# Band gap of crystals that contain silver: search for a target value

The search looks among 8 crystals that contain silver for one with a band gap of 1.1 eV, within 0.1 eV. Candidates are calculated one by one with PBEsol in VASP 6.6.1.

The table lists the mean nearest-neighbour distance of each candidate from earlier calculations.

| candidate | mean nearest-neighbour distance (Å) |
|---|---|
| Li2AgF6 (Cmmm) | 1.948 |
| In4Ag3Sn (Pm) | 2.857 |
| Ag2SeBr6 (Fm-3m) | 2.739 |
| AgAsO2 (C2/m) | 1.911 |
| Mg2AgAuSb2 (P-4m2) | 2.773 |
| MnAg3 (Cu3Au type) | 2.847 |
| CuAg3I4 (P-43m) | 2.663 |
| AgHS (Pmc2_1) | 1.732 |

Earlier results for crystals that contain silver show that those with a larger mean nearest-neighbour distance mostly have a smaller band gap. This trend guided the choice of candidates.

1. First, In4Ag3Sn is calculated: 0.0 eV.
2. Since the value is below the target, Li2AgF6 is chosen for its smaller mean nearest-neighbour distance of 1.948 Å. Its result is 0.0 eV.
3. The target lies above this value, so AgHS, at a smaller mean nearest-neighbour distance of 1.732 Å, is calculated next: 1.0 eV.

This is the crystal that was looked for, and the search ends.